# Tuning the effective hole mass of Li2TaNbO6 (R-3) by biaxial strain in the (0001) plane

This entry seeks the biaxial strain in the (0001) plane at which Li2TaNbO6 (R-3) has an effective hole mass of 1.91 mₑ. A deviation of 0.01 mₑ is accepted. The runs use PBE in VASP 6.6.1. Only the settings -1, 0, +1 and +2 % are available for runs.

The search starts at 0 %. The value there is 1.85 mₑ. The value is too low. One run gives no direction. The second run, at +1 %, yields 1.91 mₑ. The result matches the target of 1.91 mₑ within the tolerance. The search stops after two runs.